Screening crystals that contain niobium by formation energy

Goal: a formation energy of −0.6251 eV/atom, to within 0.0300 eV/atom. The candidates are 12 crystals that contain niobium. r2SCAN+D3(BJ) calculations in GPAW are run for one at a time.

From earlier calculations, we already have the volume per atom for each candidate:

| candidate | volume per atom (Å³) |
|---|---|
| NbRe3Se3S5 (P3m1) | 19.2 |
| NbMo3Se8 (Pmm2) | 20.7 |
| NbSbC2 (P6_3mc) | 18.2 |
| NbCuSe2O7 (Cmcm) | 13.1 |
| NbReTe2S2 (Pmn2_1) | 22.1 |
| TaNbS4 (P-6m2) | 19.5 |
| TaNbW2Se4S4 (Pm) | 20.0 |
| TaNb2ReS8 (P2/m) | 19.1 |
| NbAlAs2Br2 (P2/m) | 23.1 |
| NbW2MoS8 (Pmm2) | 18.2 |
| NbMoTeSe3 (P3m1) | 22.4 |
| NbAuSe2O7 (Cmcm) | 13.9 |

Among crystals that contain niobium, a larger volume per atom mostly goes with a higher formation energy. Earlier results show this. We use it to pick the next candidate.

The first candidate is TaNb2ReS8. Its formation energy comes out at −1.0560 eV/atom. That is too low. So a crystal with a larger volume per atom comes next: NbReTe2S2, whose volume per atom is 22.1 Å³. It gives −0.6067 eV/atom. It meets the tolerance. This crystal is the answer, found after two runs.